The aim is to find the biaxial strain in the (10-10) plane at which Ta5N6 (P6_3/mcm) has a density of 13.520 g/cm³, to within 0.050 g/cm³. Runs are made with PBEsol in VASP 6.6.1. The calculations are limited to 0, +1.5, +3 and +4.5 %, and no other settings are possible.

Run 1 is at 0 %. It gives 13.695 g/cm³. So far the result is too high. From physics we know that stretching a crystal usually lowers its density. Following that, the next run is at +1.5 %, which gives 13.421 g/cm³. Since 0 % and +1.5 % are adjacent settings and the target 13.520 g/cm³ lies between their results, the search cannot go further. Neither result is within the tolerance. The closer is +1.5 %, giving 13.421 g/cm³. A linear estimate between the two places the target at roughly +1.0 %.